Among 15 crystals that contain germanium, one with a band gap of 5.1 eV is sought, within 0.1 eV. The band gap comes from HSEsol runs in VASP, one candidate after the other. Atomic positions and cells were first relaxed with rev-vdW-DF2.

The mean atomic mass of each candidate is already known:

```
candidate,structure,mean atomic mass (u)
GeSnSe2,Pmn2_1,87.3
Sc2GeSb2S7,P-3m1,52.5
GeSnO2,Pmn2_1,55.8
Sc3GeSbSe7,P3m1,73.5
InGe2SbTe5,P3m1,113.3
GaGeSb3Te7,P3m1,116.7
Sc2GeSb2Se7,P-3m1,79.9
AlGe2SbS5,P3m1,50.5
Sc2Ge2S5,P-3m1,43.9
YGe2SbTe5,P3m1,110.4
In3GeSbSe7,P3m1,91.0
GeBi2Te2Se2,R3m,129.1
ScGaGe2Te5,P3m1,99.8
GeF2,P2_12_12_1,36.9
Ge2BiSbTe5,P3m1,123.8
```

Earlier results for crystals that contain germanium show that those with a higher mean atomic mass mostly have a smaller band gap. This guides the choice of candidate.

Starting with GeBi2Te2Se2 gives 0.8 eV. That is too low, so the next candidate has a lower mean atomic mass: GeF2, at 36.9 u. It gives 5.1 eV. A match. Search finished after two runs.